At which strain along [110] under uniaxial stress does the density of SrC2 (I4/mmm) reach 3.284 g/cm³, within 0.007 g/cm³? This is answered by calculations with PET-OMAD-S in UPET. Calculations are available only at the following settings: -3, -1.5, 0, +1.5 and +3 %.

At 0 %, the starting point, the calculation gives 3.353 g/cm³.
The present result is too high, and stretching a crystal usually lowers its density. This points to +1.5 % as the next setting. There the value comes out at 3.317 g/cm³.
From the last two results a linear estimate of +2.9 % follows. The nearest available setting to this is +3 %, which gives 3.283 g/cm³.
The deviation from the target is now within the tolerance. The search therefore ends after three runs.

To close the protocol, the runs are listed below in the same order in which they were made.

| strain (%) | density (g/cm³) |
|---|---|
| 0 | 3.353 |
| 1.5 | 3.317 |
| 3 | 3.283 |